**Search among yttrium-doped crystals for a given maximum gap near the Fermi level**

The task is to find, among 13 yttrium-doped crystals, one whose maximum gap near the Fermi level is 0.89 eV within 0.10 eV. Calculations use r2SCAN+rVV10 in the unnamed code, one crystal at a time.

Candidates and their distance to the site's neighbours, known from earlier calculations:

```
candidate  crystal structure                     defect  mean distance to neighbours (Å)
BaTiO3                  P4mm  Y-doped, cell of 40 atoms                             2.75
ScInTe3               Cmc2_1  Y-doped, cell of 30 atoms                             3.07
Ba3P4                   Fdd2  Y-doped, cell of 28 atoms                             3.07
ScTaO4                  P2/c  Y-doped, cell of 24 atoms                             2.24
WO3                   P4/nmm  Y-doped, cell of 32 atoms                             2.15
Mg2Zn5O7                 R3m  Y-doped, cell of 42 atoms                             2.13
InSe                   P-6m2  Y-doped, cell of 32 atoms                             2.79
SrTiO3      cubic perovskite  Y-doped, cell of 40 atoms                             2.12
BaZrO3                I4/mcm  Y-doped, cell of 40 atoms                             2.21
GeSb2Te4                 R3m  Y-doped, cell of 28 atoms                             3.06
SnS2                  P6_3mc  Y-doped, cell of 24 atoms                             2.69
CaSc2O4                 Cmcm  Y-doped, cell of 42 atoms                             2.33
Zn3CdO4                   Cm  Y-doped, cell of 32 atoms                             2.16
```

Guide for yttrium-doped crystals, from earlier results: a larger distance to the site's neighbours mostly comes with a smaller maximum gap near the Fermi level.

The search starts with Y-doped ScInTe3, which gives 0.77 eV. That is too low, so a crystal with a smaller distance to the site's neighbours is next: Y-doped InSe, at 2.79 Å. It gives 0.84 eV. The match to 0.89 eV identifies this crystal as the one sought. Two runs were made in all.